## Finding a target mean nearest-neighbour distance within crystals that contain carbon

Among 11 crystals that contain carbon, I search for a mean nearest-neighbour distance of 2.26 Å within 0.02 Å, using rev-vdW-DF2 in Quantum ESPRESSO 7.5 for one candidate after another. I already have the mean atomic mass for every candidate, as listed here.

```
candidate    structure  mean atomic mass (u)
SiPbC2           P-6m2                  64.8
BaCSNCl         P2_1/m                  46.2
SnC           P6_3/mmc                  65.4
B2TeC             P3m1                  40.3
SiC            WC type                  20.0
AgCSN           P2_1/m                  41.5
CrAlC             R-3m                  30.3
GePb6C5           P3m1                 114.7
Si4Ge3Sn2C3       P3m1                  50.3
GeSn4C3           P3m1                  72.9
GePb5C4            R3m                 115.7
```

For crystals that contain carbon, a higher mean atomic mass has mostly gone with a larger mean nearest-neighbour distance in earlier results, and this guided my choice.

Starting with SiC, I obtain a mean nearest-neighbour distance of 2.10 Å. The last result falls short, so I turn to AgCSN, whose mean atomic mass of 41.5 u is higher. This gives 1.61 Å. The result for AgCSN moved away from the target, against the rule of thumb, so the mean atomic mass is not all that counts. I continue the search. To bring the value up, I pick GePb5C4, with a higher mean atomic mass (115.7 u), and get 2.35 Å. Drawing a straight line through the last two results, I expect the target at a mean atomic mass of about 106.7 u. GePb6C5, with 114.7 u, is nearest and gives 2.34 Å. Too high, so next comes GeSn4C3 with a lower mean atomic mass of 72.9 u, giving 2.26 Å. It matches the target of 2.26 Å, so the search ends with this crystal.